### Finding a target mean nearest-neighbour distance among crystals of four elements

Question: which of 10 crystals of four elements has a mean nearest-neighbour distance of 2.3427 Å, within 0.0300 Å? Method: LDA in VASP, one candidate per run.

Each candidate is listed below with its mean atomic mass, which is already known.

\begin{tabular}{lrr}
\hline
candidate & structure & mean atomic mass (u) \\
\hline
ZnAlBiS4 & I-4 & 61.4 \\
ZrNbSiGe & Pmm2 & 71.2 \\
Sr2ZnWO6 & Fm-3m & 52.0 \\
Hf2TeSeS2 & P3m1 & 104.6 \\
Mg2SiSnN4 & I-4 & 31.4 \\
AlBSbN & R3m & 43.4 \\
MnNi3B2C2 & P-6m2 & 34.6 \\
Ga5SbAs2P2 & I-4m2 & 68.2 \\
SnGeSiC & Cm & 57.9 \\
Lu2AlGaO6 & P-6m2 & 54.3 \\
\hline
\end{tabular}

Within crystals of four elements, the mean nearest-neighbour distance is mostly larger where the mean atomic mass is higher. Earlier results show this trend. It guides which candidate comes next.

Mg2SiSnN4 is calculated first. It gives 1.8725 Å. The result is below the target. The next candidate should have a higher mean atomic mass. ZnAlBiS4, at 61.4 u, gives 2.3298 Å. The crystal meets the target. No further candidates are needed.